Task: among 11 crystals that contain lithium, find one with a formation energy of −2.39 eV/atom to within 0.08 eV/atom. Candidates are calculated one after another with PBE in VASP.

From earlier calculations we already know the mean nearest-neighbour distance for every candidate. Here they are:

| candidate | mean nearest-neighbour distance (Å) |
|---|---|
| CsLiWO4 (I-4) | 2.023 |
| LiTiSnSbO6 (R3) | 2.029 |
| Li2SnPb (P4/mmm) | 3.039 |
| LiInTeSe (P3m1) | 2.878 |
| LiAsO3 (R-3) | 1.887 |
| LiTi4TlO8 (F-43m) | 2.067 |
| LiZr2SbO6 (P4/mmm) | 2.219 |
| Li6NiCl8 (Fm-3m) | 2.499 |
| LiCuSn2 (P-3m1) | 2.700 |
| Li2NbV3O8 (R-3m) | 1.974 |
| LiAgCl2 (Pmn2_1) | 2.434 |

Earlier work on crystals that contain lithium suggests a rule of thumb: where the mean nearest-neighbour distance is larger, the formation energy is mostly higher too. We follow it here. The first run is CsLiWO4, giving −2.29 eV/atom. Since the value exceeds the target, the next candidate is Li2NbV3O8, whose mean nearest-neighbour distance is smaller at 1.974 Å. Its result is −2.38 eV/atom. This one fits −2.39 eV/atom within the tolerance, so the search ends here after two runs.